Which of 12 crystals that contain oxygen has a volume per atom of 11.66 Å³, within 0.40 Å³? To find out, we run SevenNet-0 calculations in SevenNet, one candidate per run.

For every candidate, we already know the mean atomic mass, listed here:

```
candidate            mean atomic mass (u)
BaCaNb2O6 (P4/mmm)                   45.9
MnO2 (rutile)                        29.0
K2PbO3 (Cmcm)                        55.6
Rb2Al2BiSbO7 (P3m1)                  51.4
InAuO3 (C2/c)                        72.0
Ce2ZrZnO6 (Fm-3m)                    53.3
YAlO3 (R-3c)                         32.8
NaLiH4Cl2O2 (Cmcm)                   13.7
CsNdTi2O6 (P4/mmm)                   46.9
Os2As2O7 (Fd-3m)                     58.4
TaNb2VO10 (Pm)                       41.3
MgZnSn2O6 (Pmc2_1)                   42.3
```

Earlier results for crystals that contain oxygen show that those with a higher mean atomic mass mostly have a larger volume per atom, so we use that to choose.

The first candidate is Ce2ZrZnO6, and it gives 13.52 Å³.

The result exceeds the target, and the search turns to a lower mean atomic mass. The choice is MgZnSn2O6, at 42.3 u, which yields 11.45 Å³.

So this is the crystal we were looking for.